### Finding a target minimum optical phonon frequency among crystals of four elements

The goal is a minimum optical phonon frequency of 73.4 cm⁻¹, within 4.0 cm⁻¹. The candidates are 9 crystals of four elements. We calculate them one after the other with PET-OMat-S, using UPET 0.3.1.

We already know the bulk modulus of every candidate from earlier calculations:

```json
[
  {"candidate": "AlGa2BN4", "structure": "R3m", "bulk modulus (GPa)": 201},
  {"candidate": "LiMgCdPd", "structure": "F-43m", "bulk modulus (GPa)": 65},
  {"candidate": "Ag2As2PBr", "structure": "Pmn2_1", "bulk modulus (GPa)": 36},
  {"candidate": "Fe5Ni2Pd2Pt", "structure": "P4mm", "bulk modulus (GPa)": 148},
  {"candidate": "Cd3CoAgAu3", "structure": "P4mm", "bulk modulus (GPa)": 97},
  {"candidate": "NaMgGa2Ge2", "structure": "P3m1", "bulk modulus (GPa)": 45},
  {"candidate": "HfCr2AlN4", "structure": "P2/m", "bulk modulus (GPa)": 256},
  {"candidate": "Ce4MnFe3Si4", "structure": "P-4m2", "bulk modulus (GPa)": 80},
  {"candidate": "Na6SbPTe8", "structure": "Amm2", "bulk modulus (GPa)": 17}
]
```

For crystals of four elements, earlier results show that a higher bulk modulus mostly goes with a higher minimum optical phonon frequency. We use this to pick the next candidate. The search begins with Ce4MnFe3Si4, which gives 21.6 cm⁻¹. Too low. We move to a higher bulk modulus and choose Fe5Ni2Pd2Pt, whose bulk modulus is 148 GPa. The result is 58.4 cm⁻¹. A straight line through the last two results puts the target at a bulk modulus of about 176 GPa. Of the crystals left, AlGa2BN4 comes nearest, with 201 GPa. It gives 102.7 cm⁻¹. After three runs, no crystal was found. The results point to a bulk modulus from 148 GPa to 201 GPa. None of the remaining candidates falls in this window. Fe5Ni2Pd2Pt came closest, at 58.4 cm⁻¹.